## Biaxial strain in the (0001) plane as a control on the volume per atom of Hg4Te3Se (R3m)

For Hg4Te3Se (R3m), the question is which biaxial strain in the (0001) plane yields a volume per atom of 32.34 Å³ within 0.08 Å³. Calculations with PBEsol, carried out in SIESTA, provide the answer. No settings other than -4.5, -3, -1.5 and 0 % were considered in the runs.

Starting at 0 %, the result is 33.37 Å³. The current value is too high, and the physics offers a clear guide here: stretching a crystal usually gives it more volume. Following this, the search turns to −3 %, where the value is 32.30 Å³. This meets the target of 32.34 Å³ within the tolerance, which concludes the search after two runs. Interpolated between the runs, the setting for exactly 32.34 Å³ is about −2.89 %.